# Searching among films that contain aluminium for a wanted ionisation energy

My aim was to find a crystal among 8 films that contain aluminium with an ionisation energy of 5.498 eV, allowing a deviation of 0.040 eV. Each candidate was calculated separately with vdW-DF-C09 in SIESTA. The crystal structures used here had already been relaxed with PBE.

The following table shows the band gap of the candidates, as known from earlier calculations.

| candidate | crystal structure | film | band gap (eV) |
|---|---|---|---|
| AlGa2As3(100) | Imm2 | 10.2 Å | 0.88 |
| Al3AsP2(100) | I-4m2 | 3.9 Å | 2.09 |
| AlInSbAs(11-20) | P3m1 | 19.7 Å | 0.40 |
| Sc3Al2N5(100) | C2/m | 13.9 Å | 0.91 |
| Al2Ga3As5(11-20) | R3m | 8.1 Å | 1.15 |
| AlFeF5(100) | Immm | 3.6 Å | 0.32 |
| AlAs(110) | zinc blende | 12.2 Å | 1.05 |
| AlWN2(11-20) | P3m1 | 6.0 Å | 0.34 |

Earlier results for films that contain aluminium show that those with a larger band gap mostly have a higher ionisation energy. I used this to guide my choice.

1. My first calculation was for Sc3Al2N5(100), with a result of 4.537 eV.
2. This was too low, so I chose a crystal with a larger band gap next: Al3AsP2(100), whose band gap is 2.09 eV. It gave 5.740 eV.
3. Since the result was above the target, I moved to a smaller band gap and tried Al2Ga3As5(11-20) (1.15 eV), which gave 5.114 eV.

In the end, the search gave no crystal in the range I needed. My results and the search rule placed the wanted band gap between 1.15 eV and 2.09 eV, and none of the candidates still open to me has a value there. The nearest result I obtained belongs to Al3AsP2(100), with 5.740 eV.